This entry looks for the pressure at which CoCuAu (P3m1) has a density of 13.035 g/cm³, within 0.040 g/cm³. The runs use PBE in Quantum ESPRESSO. The settings that can be computed are 0, 2.5, 5, 7.5 and 10 GPa.

At 0 GPa, the first result is 12.641 g/cm³. A value that is too low calls for a change of setting. It is known that pressure raises the density. This points to 2.5 GPa. With 2.5 GPa, the value is 12.836 g/cm³.

A straight line through the last two runs reaches the target at about 5.1 GPa. The nearest available setting is 5 GPa. It gives 13.028 g/cm³. The search ends here, after three runs. The result is within the tolerance.